# Which of the crystals that contain iodine has the wanted maximum atomic spin moment

The question was which of 10 crystals that contain iodine reaches a maximum atomic spin moment of 2.108 μB within 0.050 μB, and we answered it by calculating one candidate at a time with vdW-DF-cx in SIESTA 5.4.2.

From earlier calculations, the candidates have the following values of mean nearest-neighbour distance.

```
candidate,structure,mean nearest-neighbour distance (Å)
ScVAs2I2,Cm,2.6322
VGaAs2I2,Cm,2.5969
Ti2I3Cl3,Pm,2.5408
FeI2,CdI2 type,2.8114
VAlAs2I2,Cm,2.5888
NiI2,CdI2 type,2.7344
VInAs2I2,Cm,2.6422
ScVI6,P-31m,2.7877
VMoI6,P-31m,2.7659
CoI2,CdI2 type,2.6748
```

In earlier results for crystals that contain iodine, the maximum atomic spin moment was mostly larger where the mean nearest-neighbour distance was larger. The search uses this as a guide.

1. The search began with Ti2I3Cl3, with a result of 0.001 μB.
2. The value is below the target, and the next candidate therefore has a larger mean nearest-neighbour distance. For NiI2, with 2.7344 Å, the result is 1.198 μB.
3. Too low, so a larger mean nearest-neighbour distance was needed next. FeI2, with a mean nearest-neighbour distance of 2.8114 Å, yields 3.474 μB.
4. Joining the last two results by a straight line suggests a mean nearest-neighbour distance of roughly 2.7652 Å. The closest remaining candidate is VMoI6, at 2.7659 Å, which yields 2.117 μB.

This lies within the tolerance around the target of 2.108 μB, so this crystal is the one sought, found after four runs.